## Dependence of the lattice parameter b of Sc2InN3 (Pmmm) on share of Sc replaced by Y

Target: a lattice parameter b of 4.748 Å ± 0.010 Å for Sc2InN3 (Pmmm). Parameter varied: share of Sc replaced by Y. Method: MACE-MPA-0, MACE. The available settings are limited to 0, 25, 50, 75 and 100 %, and each run uses one of these.

Starting at 25 %, the calculation yields 4.678 Å. This is too low. As the direction is not yet known, a second run is made at 0 %, giving 4.582 Å. A straight line through the last two runs reaches the target at about 43 %. The nearest available setting is 50 %, which gives 4.748 Å. With 4.748 Å, the run at 50 % satisfies the target, so the search stops here after three runs.

The table below records every run in the sequence in which it was made.

\begin{tabular}{lr}
\hline
share replaced (\%) & b (Å) \\
\hline
25 & 4.678 \\
0 & 4.582 \\
50 & 4.748 \\
\hline
\end{tabular}